Screening crystals of space group Cmmm for a target transverse speed of sound

Which of 10 crystals of space group Cmmm has a transverse speed of sound of 5.92 km/s, to within 0.10 km/s? I answer it with PBEsol in the unnamed code, one candidate after another.

The table below lists the mean nearest-neighbour distance of each candidate from earlier calculations.

| candidate | mean nearest-neighbour distance (Å) |
|---|---|
| HfTiC | 2.16 |
| GaIn3Te4 | 3.02 |
| AlMo2B2 | 2.12 |
| NbW | 2.77 |
| V5Al | 2.50 |
| Y2Sc4AlGaN8 | 2.15 |
| Pb6Te4SeS | 3.07 |
| TiSiO4 | 1.82 |
| LiNb2O5 | 2.06 |
| TiTa | 2.81 |

Among crystals of space group Cmmm, a larger mean nearest-neighbour distance mostly goes with a lower transverse speed of sound, according to earlier results. That guides which candidate I try.

The first candidate is V5Al, with a transverse speed of sound of 3.32 km/s. That is too low, so I take a crystal with a smaller mean nearest-neighbour distance next: TiSiO4, whose mean nearest-neighbour distance is 1.82 Å. It gives 5.93 km/s. This meets the target 5.92 km/s within the tolerance, and the search ends with this crystal.